MACE-MPA-0 calculations in MACE are run one candidate at a time to find which of 12 crystals that contain boron has a density of 4.434 g/cm³, within 0.200 g/cm³.

The mean atomic mass of each candidate is already known and is listed below.

| candidate | mean atomic mass (u) |
|---|---|
| Al3BAs4 (P-43m) | 48.9 |
| Co21Pt2B6 (Fm-3m) | 58.4 |
| Fe3NiB4 (Imm2) | 33.7 |
| AgSiBO4 (I-4) | 30.1 |
| Al2CoB6 (R-3m) | 19.8 |
| AlGa4BN6 (P3m1) | 33.4 |
| CrCo2NiB4 (Pm) | 34.0 |
| HfMoB4 (Pmmm) | 52.9 |
| BP (WC type) | 20.9 |
| TaReB (Fmmm) | 126.0 |
| BaTiAlBO6 (R3) | 31.9 |
| GaB2Sb3 (P3m1) | 76.1 |

In earlier results for crystals that contain boron, crystals with a higher mean atomic mass mostly show a higher density, and the candidates are chosen accordingly.

The first candidate is Co21Pt2B6, with a density of 9.614 g/cm³. Since the result is too high, Al2CoB6 is chosen for its lower mean atomic mass (19.8 u). It gives 4.046 g/cm³. Drawing a straight line through the last two results points to a mean atomic mass of about 22.5 u. BP, with 20.9 u, is nearest among those left and gives 3.213 g/cm³. Against the rule of thumb, BP lies further from the target, which shows that mean atomic mass alone does not decide. The search continues. AgSiBO4 follows, as its mean atomic mass of 30.1 u is higher and the last result was too low. The result is 4.304 g/cm³. That value lies within the tolerance, and the search among crystals ends here after four runs.